Target work function: a search among films with (001) faces that contain sulfur

Search over 15 films with (001) faces that contain sulfur. Target work function: 4.538 eV within 0.090 eV. Each candidate is a separate PBEsol calculation in the unnamed code.

Table of mean nearest-neighbour distances, one per candidate, from earlier calculations:

```
candidate        crystal structure                     film  mean nearest-neighbour distance (Å)
Mn2ZnS3(001)                  Immm                   21.4 Å                                 2.44
LiCu4As3S4(001)                  –  11 Å, Li at the surface                                 2.23
Pd4S(001)                  P-42_1c                    8.3 Å                                 2.28
TaTeS(001)                   I-4m2                   15.7 Å                                 2.55
GaMo4S8(001)                 F-43m                    4.8 Å                                 2.30
TiCr2S4(001)                  C2/m                   10.6 Å                                 2.31
LuYS2(001)                       –   11 Å, Y at the surface                                 2.67
LuScS2(001)                      –  11 Å, Sc at the surface                                 2.57
Bi2SO2(001)                   Pnnm                    5.7 Å                                 2.28
LuS(001)                 rock salt                   15.9 Å                                 2.59
Sn4S5(001)                    I4/m                    5.5 Å                                 2.58
Cu4BiAs3S4(001)                  –  11 Å, Bi at the surface                                 2.24
CuAsS(001)                    Pnma                    5.4 Å                                 2.15
NiSbS(001)                   P2_13                   11.7 Å                                 2.35
MgNb2S4(001)                  Pnnm                    5.0 Å                                 2.40
```

Known trend for films with (001) faces that contain sulfur: as mean nearest-neighbour distance rises, work function mostly falls. The choice of candidates follows this.

First: Cu4BiAs3S4(001). Result: 4.302 eV.

The value is too low, so the search moves to a smaller mean nearest-neighbour distance. LiCu4As3S4(001) has 2.23 Å, and its result is 4.450 eV.

This is the crystal that was looked for. The search ends here.